The question was which biaxial strain in the (001) plane gave W3MoTe2S6 (Pm) an effective hole mass of 0.91 mₑ, within 0.01 mₑ. It was answered with calculations using PBE+D3(BJ) in VASP 6.6.1. Only the settings -0.75, 0, +0.75 and +1.5 % were available for the runs.

A first calculation was made at +0.75 %. The result was 0.79 mₑ. The value was below the target. Since one run gave no direction, a second run followed at +1.5 %, giving 0.75 mₑ. The previous step moved away from the target, so the search turned to 0 %, on the other side. This gave 0.84 mₑ. From the last two runs, a linear estimate placed the target near −1.17 %. The nearest available setting, −0.75 %, gave 0.91 mₑ. The tolerance was met at this point, and the search ended.